## Searching among crystals that contain arsenic for a given band gap

Which of 12 crystals that contain arsenic reaches a band gap of 2.09 eV, within 0.08 eV, is settled by calculation. With HSE06 in VASP 6.6.1, the candidates are treated one at a time. Previous calculations provide the volume per atom for all candidates. They are shown in the table that follows.

```
candidate,structure,volume per atom (Å³)
Al7InAs8,F-43m,23.5
Ga3SbAs2,Imm2,24.7
GaAlAs2,P4/mmm,18.6
GaAs,rock salt,18.9
Ga2AsP,P4/mmm,17.9
GaAlAs2,P-4m2,22.8
Ga3BAs4,Amm2,20.4
AlAs,wurtzite,22.9
GaAl3As4,Amm2,22.9
Ga2BAs3,P3m1,19.7
Al2InAs3,Imm2,24.6
GaAl3As4,Pmm2,22.9
```

Earlier results for crystals that contain arsenic show that those with a larger volume per atom mostly have a larger band gap. This guides the choice of the next candidate.

For GaAlAs2 (P-4m2), the first candidate, the calculation gives a band gap of 1.87 eV.

The value falls short, so we pick Al7InAs8, whose volume per atom is larger at 23.5 Å³. It yields 2.10 eV.

Its result lies within the tolerance of the target, so this is the crystal sought, found after two runs.